It is to be determined at which pressure the band gap of SiO2 (P3_221) is 6.14 eV, with a tolerance of 0.04 eV. PBEsol calculations in VASP are used for this. The runs are limited to 0, 4, 8 and 16 GPa, and no other settings can be calculated.

A first run was made at 4 GPa, giving 5.96 eV. The result is too low. Since one run does not show which way to go, a second run was made at 0 GPa, giving 5.70 eV. According to a straight line through the last two points, the target lies at about 6.8 GPa. A run at the nearest setting, 8 GPa, yielded 6.15 eV. The value is accepted, since it falls within the tolerance of the target. The search ends after three runs.